Search among crystals that contain nickel for a given maximum zone-centre phonon frequency without LO shift

Which of 12 crystals that contain nickel had a maximum zone-centre phonon frequency without LO shift of 231.1 cm⁻¹, to within 8.0 cm⁻¹, was determined by calculating one candidate at a time with r2SCAN in VASP 6.6.1. The mean nearest-neighbour distance of each candidate was known from earlier calculations and is listed in the table below.

| candidate | structure | mean nearest-neighbour distance (Å) |
|---|---|---|
| NiPd3Si8 | Pm-3m | 2.40 |
| AlNi4Ge3 | Im-3m | 2.51 |
| NiGe2 | fluorite | 2.46 |
| TiNiSi | half-Heusler | 2.40 |
| In2Ni | antifluorite | 2.67 |
| Al2Ni | I4/mmm | 2.54 |
| ThNiSn | half-Heusler | 2.84 |
| NiGe | Pnma | 2.32 |
| Ni3Pd | Cu3Au type | 2.55 |
| NiPtSi | half-Heusler | 2.41 |
| In3Ni2 | P-3m1 | 2.63 |
| GaNi | CsCl type | 2.49 |

Earlier results for crystals that contain nickel had shown that those with a larger mean nearest-neighbour distance mostly had a lower maximum zone-centre phonon frequency without LO shift. This guided the choice of candidates. TiNiSi was calculated first and gave 341.8 cm⁻¹. The value lay above the target. Ni3Pd, with a larger mean nearest-neighbour distance of 2.55 Å, was calculated next and gave 273.5 cm⁻¹. A straight line through the last two results put the target at a mean nearest-neighbour distance of about 2.64 Å. Of the remaining candidates, In3Ni2 (2.63 Å) came nearest and gave 211.0 cm⁻¹. The search ended without a match. From the results so far and the rule that guided the search, the wanted crystal was expected to have a mean nearest-neighbour distance between 2.55 Å and 2.63 Å, but none of the untried candidates fell in that range. The closest result was that of In3Ni2, at 211.0 cm⁻¹.